# Which of the crystals that contain chlorine has the wanted minimum direct gap

The question is which of 11 crystals that contain chlorine has a minimum direct gap of 4.5 eV, within 0.2 eV. The minimum direct gap is calculated for one candidate at a time with PBE+D3(BJ) in Quantum ESPRESSO 7.5. The crystal structures had been relaxed with PBE before these calculations. The candidates and their known mean atomic masses are:

| candidate | structure | mean atomic mass (u) |
|---|---|---|
| Ag6TeSCl2 | C2 | 87.78 |
| LiCl | wurtzite | 21.20 |
| Li2ClF | P4/mmm | 17.08 |
| NaCl | rock salt | 29.22 |
| CsRbCl2 | P4/mmm | 72.32 |
| Cs2CuAsCl6 | Fm-3m | 61.70 |
| K3BrCl2 | Immm | 44.68 |
| Cs3BrCl2 | Immm | 91.59 |
| CsCl | CsCl type | 84.18 |
| Bi4PClO4 | C2/m | 96.63 |
| SrCl2 | fluorite | 52.84 |

For crystals that contain chlorine, those whose mean atomic mass is higher have mostly had a minimum direct gap that is smaller, according to earlier results. That guides which candidate comes next. First candidate: Bi4PClO4, with a minimum direct gap of 0.5 eV. Below target. The next choice is K3BrCl2, with a lower mean atomic mass of 44.68 u, giving 4.6 eV. The search is complete after two runs, since this crystal is the one that was looked for.